Among 8 crystals that contain arsenic, one with an effective electron mass of 0.098 mₑ, within 0.010 mₑ, was to be found. Candidates were calculated one at a time with r2SCAN in GPAW 26.7.0. Earlier calculations have already provided the band gap of every candidate. These values are listed here:

| candidate | band gap (eV) |
|---|---|
| Sr3AsBr3 (Pm-3m) | 1.90 |
| Ga4As3P (Cm) | 1.24 |
| Ga3In2As5 (Cm) | 0.46 |
| Al2GaSb2As (P3m1) | 0.66 |
| MgGeAs2 (I-42d) | 1.23 |
| Al4GaInAs6 (C222) | 1.74 |
| AlBAs2 (I2_12_12_1) | 1.22 |
| Al3GaIn2Sb2As4 (Cm) | 1.00 |

In the search, use was made of earlier results for crystals that contain arsenic, which show that a larger effective electron mass is mostly found together with a larger band gap. A value of 0.413 mₑ was obtained for Sr3AsBr3, the first candidate. The result exceeded the target, and Al2GaSb2As, whose band gap was 0.66 eV, was chosen for its smaller band gap. It gave 0.095 mₑ. With this value the target of 0.098 mₑ is reached within the tolerance, and this crystal was taken as the answer after two runs.